For CsSnI3 (cubic perovskite), which biaxial strain in the (111) plane brings the volume per atom to 46.0 Å³? We accept a result within 0.1 Å³. Calculations are done with PBEsol, using VASP. Only -2.4, -1.6, -0.8 and 0 % can be used as settings.

At 0 %, the first run gives 46.7 Å³. We try -1.6 % next, because the value is too high and stretching a crystal usually gives it more volume. The run gives 46.2 Å³. The last two runs define a straight line. It meets the target at roughly -2.24 %. At -2.4 %, the nearest setting, we get 45.9 Å³. This is within the tolerance. The search ends after three runs.